## The density of crystals of space group P6_3/mmc compared with a target value

A crystal with a density of 6.929 g/cm³, to within 0.300 g/cm³, is to be found among 12 crystals of space group P6_3/mmc. Each candidate is calculated in turn with LDA in VASP.

Below, the mean atomic mass, already known for every candidate, is listed.

```
candidate  mean atomic mass (u)
Ga                           70
BaO                          77
CaSe                         60
CaGa2                        60
CuI                          95
Ti3Be                        38
SrCuSi                       60
InCu2                        81
Re2C                        128
Y                            89
Cu3Sn                        77
MgS                          28
```

Earlier results for crystals of space group P6_3/mmc show that those with a higher mean atomic mass mostly have a higher density. This was used to guide the choice of candidates.

First, Ti3Be is calculated, giving a density of 4.555 g/cm³. Since the value is too low, a candidate with a higher mean atomic mass is chosen. CaSe (60 u) gives 3.306 g/cm³. The result for CaSe has moved away from the target, against the rule of thumb, so the mean atomic mass is not all that counts. The search is continued. With the result too low, InCu2 is taken next, as its mean atomic mass of 81 u is higher. It gives 9.450 g/cm³. The straight line through the two latest results indicates a mean atomic mass of about 72 u. Among those left, Ga, at 70 u, is nearest. It yields 6.735 g/cm³. The target 6.929 g/cm³ is thereby met, so this crystal was taken as the one looked for.